**Finding the share of Se replaced by S that gives Zn4TeSe3 (Amm2) its wanted formation energy**

The aim is to find the share of Se replaced by S at which Zn4TeSe3 (Amm2) attains a formation energy of -0.6007 eV/atom, to within 0.0040 eV/atom. Calculations with PBEsol in VASP 6.6.1 provide the answer. Only the settings 0, 33.3, 66.7 and 100 % enter the calculations, so the answer must come from among them.

We begin at 66.7 % and obtain -0.6268 eV/atom.

The value lies below the target. One run alone does not reveal the direction, so we try 100 % next and obtain -0.6518 eV/atom.

A linear estimate places the target at about 32 %. Taking the nearest available setting, 33.3 %, we obtain -0.5995 eV/atom.

This meets the target of -0.6007 eV/atom within the tolerance, so no further runs are needed.